We want the share of Ge replaced by Si that brings the volume per atom of Ge3C (P-4m2) to 14.6 Å³. A deviation of up to 0.1 Å³ is accepted. The runs use PET-OMAD-S, in UPET. Bear in mind that the runs are limited to 0, 33.3, 66.7, 83.3 and 100 %.

To begin, we take 0 %. This yields 16.8 Å³. Starting at an extreme setting gave a value that was too high. Only one direction is now open. The next run uses 33.3 % and returns 16.3 Å³. Closer, but not there yet. Going further, to 66.7 %, gives 15.0 Å³. A straight line through the last two runs reaches the target at about 77 %. The nearest setting available is 83.3 %. It gives 14.8 Å³. Fit a straight line to the last two points. It meets the target at about 100 %. So the next run is at 100 %, the nearest setting, and gives 14.6 Å³. That lies within the tolerance. The search is complete after five runs.

The runs above are summarised in the table that follows, in the order in which they were made.

| share replaced (%) | volume per atom (Å³) |
|---|---|
| 0 | 16.8 |
| 33.3 | 16.3 |
| 66.7 | 15.0 |
| 83.3 | 14.8 |
| 100 | 14.6 |